### The density of NiGe (Pnma) as a function of biaxial strain in the (001) plane

At which biaxial strain in the (001) plane does the density of NiGe (Pnma) come to 8.46 g/cm³, within 0.01 g/cm³? We answer this with calculations using PBEsol in the unnamed code. Calculations were possible only at -3, -2, -1 and 0 %.

We start at 0 %, which gives 8.32 g/cm³. The value so far is too low. Since stretching a crystal usually lowers its density, the next setting should lie on the side that corrects this, so we try -1 %, which gives 8.38 g/cm³.

Drawing a straight line through the last two results, we expect the target at about -2.3 %. The nearest setting we can use is -2 %. It gives 8.44 g/cm³. That moved in the right direction, though not far enough. The next run is further on, at -3 %, with 8.50 g/cm³. The search ends without a match. The target of 8.46 g/cm³ falls between the results for the neighbouring settings -3 % and -2 %, but both miss it by more than the tolerance. Of the two, -2 % comes closest with 8.44 g/cm³, and a straight line between them meets the target at about -2.3 %.